## NiAsP (Pca2_1): finding the share of As replaced by Bi that gives a chosen formation energy

Which share of As replaced by Bi puts the formation energy of NiAsP (Pca2_1) at -0.17 eV/atom, within 0.01 eV/atom? Calculations with PBEsol in VASP 6.6.1 settle it. Runs are only available at 0, 25, 50, 75 and 100 %.

First run at 25 %, result -0.28 eV/atom. Too low, but one run can't show which way to move. A second run at 50 %: -0.22 eV/atom. The last two runs, joined by a straight line, put the target near 71 %. The closest available, 75 %, gives -0.17 eV/atom. That is within the tolerance, so the search stops here.

The runs described above, in order:

| share replaced (%) | formation energy (eV/atom) |
|---|---|
| 25 | -0.28 |
| 50 | -0.22 |
| 75 | -0.17 |